For CdO (zinc blende), the share of Cd replaced by Mg is sought at which the volume per atom comes to 16.127 Å³ within 0.200 Å³. The runs use PBEsol in GPAW 26.7.0. Calculations are available only at the following settings: 0, 25, 50, 75 and 100 %.

The search begins at 25 %, with a result of 14.929 Å³. This is too low, and one run does not show which way to go. A second run at 50 % gives 13.866 Å³. The value moved away from the target, so the next setting is 0 %, on the opposite side. It yields 16.079 Å³. The target of 16.127 Å³ is thus met within the tolerance, and the search stops here.